### Finding the strain along [001] under uniaxial stress that gives SnGeSiC (Pmn2_1) a set volume per atom

At which strain along [001] under uniaxial stress does the volume per atom of SnGeSiC (Pmn2_1) come to 17.651 Å³? We accept results within 0.020 Å³. The calculations use LDA in CP2K 2026.2. The runs are limited to -2, -1, 0, +1 and +2 %.

We start at +1 %. The result is 17.609 Å³.

The value so far is too low. We know that stretching a crystal usually gives it more volume. So the next run used +2 %. It gave 17.687 Å³.

The search ends without a match. The target is 17.651 Å³. The results for +1 % and +2 % lie on either side of it, but neither is close enough. The best is +2 %, which gave 17.687 Å³. Linear interpolation puts the target at about +1.5 %.